### Finding the thickness of a film with (11-20) faces that gives HgTe (wurtzite) a desired minimum direct gap

At which thickness of a film with (11-20) faces does the minimum direct gap of HgTe (wurtzite) come to 0.9 eV, within 0.1 eV? We settle this by calculations with PBEsol in GPAW 26.7.0. Calculations are available only at the following settings: 4.6, 6.9, 9.2 and 11.5 Å.

At 6.9 Å, the first run gives 1.2 eV. Since the result is too high and one point says nothing about the trend, we add a run at 9.2 Å. It gives 0.9 eV. The result lies within the tolerance of the target value, so no further runs are needed.